Setting the basal-plane product of resistivity and mean free path of Ta2C (CdI2 type) by adjusting the pressure

The aim is to find the pressure giving Ta2C (CdI2 type) a basal-plane product of resistivity and mean free path of 23.787 ×10⁻¹⁶ Ω m², accurate to 0.040 ×10⁻¹⁶ Ω m². Each run is an r2SCAN calculation in the unnamed code. The runs are restricted to 0, 3, 6 and 9 GPa. No other settings can be used.

The first run, at 0 GPa, gives 24.079 ×10⁻¹⁶ Ω m².

With the first run at the end of the available range and its result too high, the search can only move one way. Next is 3 GPa, which gives 23.807 ×10⁻¹⁶ Ω m². This meets the target of 23.787 ×10⁻¹⁶ Ω m² within the tolerance, so no further runs are needed.